I looked for the pressure at which the lattice parameter c of MnAuC2O6 (R-3) comes to 15.66 Å, within 0.10 Å, using LDA in VASP 6.6.1. We can only run the calculations at 0, 5, 10 and 20 GPa.

At 5 GPa, the first run gives 15.06 Å. The value so far is too low. Since pressure usually shortens the lattice parameters, the next run was 0 GPa, which gave 15.72 Å. That is close enough to 15.66 Å, so no further runs are needed. Exactly 15.66 Å would correspond to about 0.45 GPa, by interpolation between the runs.